Screening bismuth-doped crystals by gap between filled and empty levels

This part of the data set looks for a crystal among 11 bismuth-doped crystals whose gap between filled and empty levels is 1.259 eV, to within 0.080 eV. Candidates are calculated one after the other with HSE06 in the unnamed plane-wave code. The following table lists the candidates together with their change in volume per atom, which earlier calculations had already provided.

| candidate | crystal structure | defect | change in volume (%) |
|---|---|---|---|
| Si | Cmcm | Bi-doped, cell of 60 atoms | 1.1 |
| AuSbTe | C2/c | Bi-doped, cell of 36 atoms | -0.8 |
| Cu2HgSiTe4 | I-42m | Bi-doped, cell of 40 atoms | 1.4 |
| SiN2 | Pa-3 | Bi-doped, cell of 48 atoms | 4.7 |
| GaN | wurtzite | Bi-doped, cell of 36 atoms | 3.6 |
| GeO2 | P3_121 | Bi-doped, cell of 27 atoms | 5.4 |
| CaSnO3 | R-3 | Bi-doped, cell of 40 atoms | 1.6 |
| SrSc2O4 | Cmcm | Bi-doped, cell of 42 atoms | 2.6 |
| Y2Si2O7 | P2_1/m | Bi-doped, cell of 44 atoms | 2.1 |
| MgSe | wurtzite | Bi-doped, cell of 48 atoms | 1.9 |
| Ga4CdSb4Se | R3m | Bi-doped, cell of 40 atoms | 1.2 |

In earlier results for bismuth-doped crystals, a larger gap between filled and empty levels mostly appears together with a larger change in volume per atom, and the search used this relation to decide which candidates to calculate. For Bi-doped Ga4CdSb4Se, the first crystal tried, the result is 0.000 eV. The value falls short, so Bi-doped GaN is calculated next, as its change in volume per atom of 3.6 % is larger. This gives 1.729 eV. According to a linear estimate based on the last two results, a change in volume per atom of about 2.9 % should meet the target. Of the remaining candidates, Bi-doped SrSc2O4 lies closest at 2.6 %, and the calculation returns 3.392 eV. With Bi-doped SrSc2O4, the result moved the wrong way despite the rule of thumb, so other factors besides the change in volume per atom play a part. The search is continued. Since the value lies above the target, the search moves to a smaller change in volume per atom and takes Bi-doped CaSnO3 (1.6 %), which yields 1.123 eV. From a straight line through the previous two points, the target should correspond to a change in volume per atom of about 1.7 %. The candidate nearest to this is Bi-doped MgSe, with 1.9 %, which gives 1.255 eV. With this the search ended, since this crystal meets the target of 1.259 eV, after five runs in total.